This section seeks the biaxial strain in the (10-10) plane that brings the minimum direct gap of Zn2Cd5Se6S (R3m) to 0.43 eV, within 0.02 eV. The calculations are done with PBEsol in VASP 6.6.1. Within this work, runs are possible at 0, +1.5, +3 and +4.5 % and at no other settings.

At 0 %, the first run yields 0.56 eV. A value that is too high at an end of the range leaves just one direction to go. So the search moves to +1.5 %. This run gives 0.43 eV. Here the tolerance is met, and the search stops after two runs in total.